Search over biaxial strain in the (010) plane for a target volume per atom in Al3InAs2P2 (Pmm2)

Search log for Al3InAs2P2 (Pmm2): which biaxial strain in the (010) plane gives a volume per atom of 23.5 Å³, with a tolerance of 0.1 Å³? Each point is a PBEsol calculation in VASP. Runs can be done at -1.5, 0, +1.5 and +3 % only.

The search starts at 0 %, which gives 22.8 Å³. Result too low at this point. It is known that stretching a crystal usually gives it more volume. Following that, +3 % was tried and gave 23.8 Å³. The target should fall at about +2.1 %, going by a straight line through the last two runs. +1.5 % is the nearest available choice and gives 23.3 Å³. Closing this search with no hit. Best result is 23.3 Å³ from +1.5 %. The target, 23.5 Å³, falls between the results for the adjacent settings +1.5 % and +3 %, and a straight line between them would reach it near +2.1 %.